## Setting the band gap of SbI3 (R-3) by adjusting the pressure

Target: a band gap of 1.717 eV for SbI3 (R-3), within 0.020 eV. The pressure is varied in LDA runs with GPAW. All crystal structures had been relaxed with another method, PBE+D3(BJ), before these runs. We can run at 0, 2, 4 and 8 GPa only.

At 0 GPa, the first run gives 1.922 eV. Because the first run already sits at the end of the available range and its result is too high, the search continues on the one remaining side with 4 GPa, which yields 1.710 eV. This is within tolerance of the target, so the search ends. Exactly 1.717 eV would lie at about 3.87 GPa, interpolated between runs.